Biaxial strain in the (001) plane as a control on the volume per atom of ZrTiO4 (I-4m2)

At which biaxial strain in the (001) plane does the volume per atom of ZrTiO4 (I-4m2) reach 13.054 Å³, within 0.010 Å³? I answer this question with calculations using PBE in VASP. The available data are limited to the settings -1, 0, +1 and +2 %.

I started the search at +1 %, where the value comes out as 13.231 Å³.

The search has so far produced a value that is too high. As stretching a crystal usually gives it more volume, the setting to try next is 0 %. Its result is 13.137 Å³.

Drawing a straight line through the two most recent points, I expect the target at about −0.9 %. The nearest setting I can use is −1 %, giving 13.053 Å³.

This meets the target of 13.054 Å³ within the tolerance, which concludes the search.